**Worked example: choosing among crystals that contain gallium by minimum direct gap**

Which of 13 crystals that contain gallium has a minimum direct gap of 3.180 eV, to within 0.090 eV? We calculate the minimum direct gap for one candidate at a time, using revTPSS in VASP. We start from structures that had already been relaxed with PBE.

For each candidate we already know the mean atomic mass, as shown in the following table.

| candidate | structure | mean atomic mass (u) |
|---|---|---|
| TiGa2O5 | C2/c | 33.4 |
| Ga3AlN4 | Pm | 36.5 |
| AlGaSbP | Pm | 62.4 |
| Ga2O3 | R-3c | 37.5 |
| ScAlGa2N4 | Pm | 33.4 |
| AlGaBP3 | C222_1 | 33.4 |
| VGaC2 | P6_3mc | 36.2 |
| AlGa2Sb2As | Imm2 | 80.8 |
| ScGaIn2O6 | R3 | 44.0 |
| AlGaIn2S6 | R3 | 51.9 |
| Ga2CdSe4 | I-4 | 81.1 |
| Cs3GaP2 | C2/c | 88.4 |
| AlGa3O6 | R3 | 33.2 |

For crystals that contain gallium, earlier results indicate that mean atomic mass and minimum direct gap mostly run against each other. A higher mean atomic mass tends to mean a smaller value of minimum direct gap, and we let this steer the search. The first candidate is ScAlGa2N4, and its minimum direct gap comes out as 2.484 eV. The value lies below the target, so the next candidate should have a lower mean atomic mass. We take AlGa3O6, with 33.2 u, and obtain 3.212 eV. This crystal is therefore the one we were looking for.